Take AlGa4SbAs4 (Imm2). We change its strain along [001] under uniaxial stress until the volume per atom is 23.772 Å³, within 0.020 Å³. The calculations are PET-MAD-S 1.6, done in UPET. Nothing between the listed points is computed. The available settings are -3.6, -2.4, -1.2 and 0 %.

First try: 0 %. That gives 23.988 Å³. The value came out too high. What we know is that stretching a crystal usually gives it more volume. So -1.2 % is the sensible next step. It gives 23.879 Å³. Draw a straight line through the last two runs. It hits the target at about -2.4 %. The nearest setting we can use is -2.4 %, and it gives 23.772 Å³. This meets the target 23.772 Å³ within the tolerance. No more runs are needed.